# Finding a crystal with a chosen formation energy among crystals of space group I4/mmm

Which of these 13 crystals of space group I4/mmm has a formation energy of -0.783 eV/atom, within 0.030 eV/atom? I calculate the formation energy one candidate at a time, with rSCAN in VASP 6.6.1.

Known volumes per atom of the candidates, from earlier calculations:

\begin{tabular}{lr}
\hline
candidate & volume per atom (Å³) \\
\hline
HfNi2Si2 & 13.3 \\
Hf2W3N5 & 10.7 \\
HfCo2Si2 & 13.0 \\
TiNb2N3 & 10.3 \\
BaNi2As2 & 20.0 \\
Sn3Te2S & 29.8 \\
NdAu2Si2 & 19.1 \\
TiW2 & 15.8 \\
NdAu2Ge2 & 20.7 \\
Pb3Te2S & 32.1 \\
NdAu2Sn2 & 24.5 \\
TaW2 & 16.4 \\
Sn4PbTe5 & 32.9 \\
\hline
\end{tabular}

I rely on a trend seen in earlier results for crystals of space group I4/mmm: a larger volume per atom usually means a higher formation energy.

1. I begin with TiNb2N3 and get a formation energy of -1.457 eV/atom.
2. Below target. The next choice is NdAu2Sn2, with a larger volume per atom of 24.5 Å³, giving -0.559 eV/atom.
3. The last two results, joined by a straight line, point to a volume per atom of about 21.0 Å³. I pick NdAu2Ge2, at 20.7 Å³, and get -0.583 eV/atom.
4. Too high. Moving to a smaller volume per atom, the next choice is TiW2 (15.8 Å³), which yields -0.040 eV/atom.
5. TiW2 went the wrong way, contrary to the rule of thumb. The volume per atom does not decide everything. The search goes on. As the result is too high, the search moves to a smaller volume per atom and takes Hf2W3N5 (10.7 Å³), which comes out at -0.769 eV/atom.

This is the crystal I was looking for.